For LaLuY2O6 (Pm), the question is which strain along [010] under uniaxial stress brings the band gap to 3.910 eV, within 0.006 eV. This is answered by calculations with PBEsol in VASP. Runs are limited to -3, -2, -1 and 0 %, and no intermediate settings are available.

We begin at 0 %, which gives 3.935 eV. A value that is too high at the outermost setting leaves only one direction for the search. The next run therefore used −2 %, and the value obtained was 3.886 eV. A linear estimate from the last two results places the target near −1.0 %. We therefore run at −1 %, the closest available setting, and obtain 3.908 eV. The deviation from the target is now within the tolerance. In all, three runs were made.